At what share of Ga replaced by In does the density of GaAs (zinc blende) reach 5.70 g/cm³, within 0.01 g/cm³? We answer this with LDA calculations in CP2K. We can carry out calculations at 0, 25, 50, 75 and 100 %, and at no other settings.

Starting at 75 %, we obtain 5.65 g/cm³.

This falls short of the target. To find the direction, a second run at 100 % was needed, and it gives 5.70 g/cm³. This is close enough to 5.70 g/cm³, and the search ends after two runs.